At what thickness of a film with (110) faces does HgTe (zinc blende) reach an electron affinity of 4.5 eV, within 0.1 eV? I addressed this with a series of HSEsol calculations in VASP 6.6.1. Before these calculations, I had relaxed all structures with PBEsol. Calculations can be carried out only at the following settings: 6.9, 9.2, 11.5 and 13.8 Å.

The first run, at 9.2 Å, gave 4.1 eV. The result is too low, but one point cannot show the direction of change, so I added a run at 13.8 Å. This gave 4.5 eV. The result agrees with the target within the tolerance, and the search was complete after two runs.